Which of 15 crystals of space group C2/m has a formation energy of -0.964 eV/atom, within 0.090 eV/atom? Candidates are calculated one after another with RPBE in SIESTA.

Earlier calculations give the following values of volume per atom for the candidates.

```
candidate	volume per atom (Å³)
WMoSi4	13.8
TaPb2BiS6	26.3
LiCo2CuO4	10.3
Sc3In2N5	12.5
HfTi2N3	10.6
BaSrGa8	23.8
Pb2BiPS6	24.7
ScAlO3	11.7
NbMo7	16.3
Mg3ZnO4	10.2
BaNi2As2	21.2
Ba3Cd2Sb4	36.9
Ba3In2Sb4	39.2
Pb2BiAsS6	26.3
Pb2BiSbS6	27.8
```

Earlier results for crystals of space group C2/m show that those with a larger volume per atom mostly have a higher formation energy. This is used to guide the choice of candidates. The search starts with NbMo7, for which -0.047 eV/atom is obtained. Since the value is too high, LiCo2CuO4 is calculated next for its smaller volume per atom of 10.3 Å³. The result is -0.957 eV/atom. The search among the crystals ends here, since this one fulfils the condition.